Memo: pressure needed to reach a target volume per atom for WAsBr (P-6m2)

Question: at which pressure does the volume per atom of WAsBr (P-6m2) reach 18.71 Å³, within 0.07 Å³? Calculations with PBE+D3(BJ) in VASP are used to answer it. Runs are available only at 0, 1.5, 3 and 6 GPa.

First, at 0 GPa: 19.17 Å³. At this stage the value is too high. Given that pressure lowers the volume per atom, 1.5 GPa is the setting to try. It returns 18.72 Å³. The result meets the target (18.71 Å³) within tolerance. Search complete.